Candidates are calculated one after another until one has a volume per atom of 12.30 Å³, within 0.50 Å³. The pool holds 11 crystals of space group Pmn2_1 that contain oxygen. The method is r2SCAN in the unnamed code.

The following table lists each candidate with its mean atomic mass.

```
candidate,mean atomic mass (u)
YTaO4,55.64
Li3VO4,16.97
VSnO4,38.94
LaTaO4,63.98
HgSO4,49.44
TiV2WO10,35.26
ScTaO4,48.32
SrIr2PbO6,77.53
YScO3,36.37
Li3TaO4,33.22
SiGeO4,27.45
```

Among crystals of space group Pmn2_1 that contain oxygen, a higher mean atomic mass mostly goes with a larger volume per atom. This rule comes from earlier results. It is used to pick the next candidate.

The search starts with YScO3. The result is 11.66 Å³.

The result falls short. Next comes VSnO4, with a higher mean atomic mass of 38.94 u. The calculation gives 12.05 Å³.

With this result the search is complete after two runs. This crystal is the answer.